# Finding the biaxial strain in the (100) plane that gives Si2Ge3Pb (Cm) a chosen density

This section looks for the biaxial strain in the (100) plane at which the density of Si2Ge3Pb (Cm) comes to 5.384 g/cm³ (to within 0.005 g/cm³). The calculations use MACE-MPA-0 in MACE 0.3.16. Calculations can be run only at the following settings: 0, +0.75, +1.5 and +2.25 %.

Starting at +1.5 %, we obtain 5.346 g/cm³.

So far the result is too low. Given that stretching a crystal usually lowers its density, the setting on the side indicated is +0.75 %, and it yields 5.381 g/cm³. The result falls within the tolerance, so no further runs are needed. In all, two runs were made.